Among 8 crystals of space group P-42m that contain phosphorus, a crystal with a volume per atom of 20.59 Å³, within 0.40 Å³, was sought by calculating the volume per atom of one candidate after another with SevenNet-0 in SevenNet 0.13.0.

The table below gives the known mean atomic mass of every candidate.

| candidate | mean atomic mass (u) |
|---|---|
| Mg2CdCu3P4 | 47.56 |
| In4SbAsP2 | 89.74 |
| ZnCd2Sb2P4 | 73.07 |
| In4SbAs2P | 95.23 |
| Ga4SbAsP2 | 67.19 |
| MgCd2Cu3P4 | 56.37 |
| Zn2CdSb2P4 | 67.84 |
| Al4SbAsP2 | 45.82 |

Among crystals of space group P-42m that contain phosphorus, a higher mean atomic mass has in earlier results mostly gone with a larger volume per atom, which served as a guide in choosing the next candidate.

1. The initial candidate, In4SbAsP2, has a calculated volume per atom of 29.57 Å³.
2. This is too high, so a crystal with a lower mean atomic mass is taken next: MgCd2Cu3P4, with a mean atomic mass of 56.37 u. It gives 18.59 Å³.
3. Drawing a straight line through the last two points suggests a mean atomic mass of roughly 62.45 u, and Ga4SbAsP2, at 67.19 u, is the closest candidate left. Its value is 23.29 Å³.

The search ended without a match. Taken together, the results and the rule that guided the search place the sought crystal at a mean atomic mass between 56.37 u and 67.19 u, yet none of the remaining candidates falls within that interval. The closest value obtained was that of MgCd2Cu3P4, at 18.59 Å³.